# Finding the share of Cd replaced by Zn that gives CdS (wurtzite) a wanted density

The task in this entry is to find the share of Cd replaced by Zn at which the density of CdS (wurtzite) comes to 4.226 g/cm³, with a tolerance of 0.030 g/cm³. I use PBE in VASP 6.6.1. The available settings are limited to 0, 33.3, 66.7, 83.3 and 100 %. No other settings can be run.

Beginning with 100 %, I get 4.006 g/cm³. I began at an extreme setting, and the value came out too low. That leaves the settings on a single side, and of these I take 83.3 % next. The result is 4.146 g/cm³.

The linear estimate through the last two points is 74 %. Taking the nearest available setting, 66.7 %, I obtain 4.274 g/cm³. I end the search without a match. Between 66.7 % and 83.3 %, two neighbouring settings, the result passes 4.226 g/cm³, yet both fall outside the tolerance. Of the two, 66.7 % comes closest with 4.274 g/cm³. Interpolating linearly, I place the target at about 73 %.